We sought the biaxial strain in the (010) plane at which the mean nearest-neighbour distance of ZnCdO2 (Pmc2_1) reaches 2.0329 Å, within 0.0006 Å, using PBEsol calculations in VASP. Within this study, runs can be made at 0, +0.75, +1.5 and +2.25 % and at no other setting.

Our initial setting of 0 % gives 2.0249 Å.

At this stage the result was too low. It is known that stretching a crystal usually moves its atoms apart, so +1.5 % was chosen next, giving 2.0332 Å.

Since this result is within the tolerance, no further runs were needed. In total, the search took two runs.

A value of exactly 2.0329 Å corresponds, by interpolation, to roughly +1.446 %.